## Searching crystals that contain titanium for a given density

Among 12 crystals that contain titanium, I searched for a density of 3.4 g/cm³ within 0.3 g/cm³, running r2SCAN in the unnamed code for one candidate at a time.

Known beforehand for each candidate is its mean atomic mass:

```
candidate                  mean atomic mass (u)
Hf3TiO8 (P4/mmm)                             59
TiWSi2Ge2 (Amm2)                             72
ZrTiMo2Si8 (Pm)                              46
TiAlRhRu (P4mm)                              70
Zr3TiO8 (Pmm2)                               37
TiTaRhRu (P4mm)                             108
TiN (Cm)                                     31
BaTi2PbO6 (Fm-3m)                            54
Hf3TiN4 (P4/mmm)                             80
MgTiO3 (cubic perovskite)                    24
Hf5TiTe6 (P-62m)                            142
Sr2TiNbO6 (P4/mmm)                           41
```

In crystals that contain titanium, the mean atomic mass and density have mostly moved together in earlier results: a higher mean atomic mass, a higher density. That is used to pick the next candidate.

The calculated density of Hf3TiO8, the first candidate, is 9.5 g/cm³. Too high, so next a crystal with a lower mean atomic mass: MgTiO3 (24 u), which gives 3.6 g/cm³. That is close enough to 3.4 g/cm³ to be within the tolerance, so this crystal is the one sought.